Which of 15 crystals that contain mercury has a band gap of 1.080 eV, within 0.100 eV? The band gap is determined for one candidate at a time with GPAW 26.7.0 using HSE06@PBE. The crystal structures used here had previously been relaxed with PBE+D3(BJ).

The following table records the mean atomic mass, already known for every candidate.

| candidate | structure | mean atomic mass (u) |
|---|---|---|
| MgHgI4 | P-4m2 | 122.08 |
| CdHg3I8 | Pmm2 | 144.12 |
| HgO | P3_221 | 108.29 |
| MgHgBr2Cl2 | Cm | 75.93 |
| CdHg3Br8 | Pmm2 | 112.78 |
| CdHg3I2Br6 | Pmm2 | 120.62 |
| HgPb2I6 | P3m1 | 152.93 |
| HgS | P3_221 | 116.33 |
| HgSnSe2 | Cm | 119.31 |
| Al2HgSiO6 | P-3m1 | 37.86 |
| CdHgI2Br2 | Pmm2 | 121.10 |
| HgPbTe2 | R3m | 165.75 |
| CdHg3I8 | P-42m | 144.12 |
| Hg2SiO4 | Fddd | 70.47 |
| Hg3Bi2S2Cl8 | C2/m | 91.16 |

For crystals that contain mercury, earlier results show that the mean atomic mass and the band gap mostly move in opposite directions, with a higher mean atomic mass usually coinciding with a smaller band gap, and the search made use of this.

HgSnSe2 is taken as the first candidate and yields 0.531 eV.

Too low a result leads next to Hg3Bi2S2Cl8, whose mean atomic mass of 91.16 u is lower, and the calculation gives 3.984 eV.

On a linear estimate from the two latest results, the target corresponds to a mean atomic mass of roughly 114.83 u, so HgS (116.33 u), the closest of those left, is calculated next and yields 1.953 eV.

After three runs, the search ends without a match. Both the accumulated results and the selection rule point to a mean atomic mass between 116.33 u and 119.31 u for the sought crystal, but no remaining candidate lies in this range, and the nearest result, 0.531 eV, belongs to HgSnSe2.